The question addressed is which biaxial strain in the (100) plane brings the density of Si4Ge3Sn4C5 (Pm) to 5.322 g/cm³, within 0.007 g/cm³. Answers are obtained from PET-OMat-S calculations carried out in UPET 0.3.1. Within this study, a crystal can be evaluated at -2.25, -1.5, -0.75 and 0 % only.

The search begins at −0.75 %, where the result is 5.224 g/cm³. The result up to this point is too low. Given that stretching a crystal usually lowers its density, the setting −1.5 % is examined next. It gives 5.272 g/cm³.

A straight line through the last two results reaches the target at about −2.28 %. The nearest available setting, −2.25 %, gives 5.321 g/cm³. This is within the tolerance around the target, and no further runs are needed. The search required three runs in total.